The question for Si4Ge5Sn (I-4) is at which strain along [100] under uniaxial stress its mean nearest-neighbour distance reaches 2.4487 Å, within 0.0007 Å. We are answering it with PET-OMat-S calculations in UPET. Only -1, 0, +1 and +2 % are open to us as settings for the runs.

We started at 0 % and got 2.4474 Å.

Our current value is too low, and stretching a crystal usually moves its atoms apart. That tells us which side to search, so the next setting was +2 %, giving 2.4538 Å.

With the target somewhere between the runs at 0 % and +2 %, we picked +1 %, which lies between them. It comes out at 2.4510 Å.

We have run out of settings to try. 0 % and +1 % sit next to each other and their results straddle 2.4487 Å, but neither is close enough. The better of the two is 0 %, giving 2.4474 Å. A linear estimate places the target near +0.4 %.

The table below lists every run described above, in the order in which it was done.

| strain (%) | mean nearest-neighbour distance (Å) |
|---|---|
| 0 | 2.4474 |
| 2 | 2.4538 |
| 1 | 2.4510 |